The task: find the biaxial strain in the (10-10) plane at which BaO (NiAs type) has a band gap of 2.81 eV, within 0.01 eV. We calculate with r2SCAN in VASP. We restrict the search to -3, -2, -1 and 0 %, since these are the only settings at which a run is possible.

The first run, at -1 %, gives 2.88 eV.

The value lies above the target. A single run gives no direction, so we add a second run at -3 %, which gives 2.81 eV. That value lies close enough to the target, 2.81 eV, and we stop after two runs.